# The in-plane stress of BaTi2O5 (C2/m) as a function of biaxial strain in the (001) plane: locating a target value

The aim here is to find the biaxial strain in the (001) plane at which the in-plane stress of BaTi2O5 (C2/m) comes to -4.8 GPa, within 0.7 GPa. Each step is a SevenNet-0 calculation run in SevenNet. Since calculations could be done at -3, -1.5, +1.5 and +3 % only, the question must be answered among these values.

A first calculation at -1.5 % yields -3.2 GPa.

Because more stretching needs more tensile stress and the current value is too high, the search moves to -3 %. The result there is -6.5 GPa. So the search ends without a match. Between -3 % and -1.5 % the result passes through -4.8 GPa, but neither setting lands within the tolerance. The nearer is -1.5 % (-3.2 GPa). Interpolating linearly, the target would be met at about -2.2 %.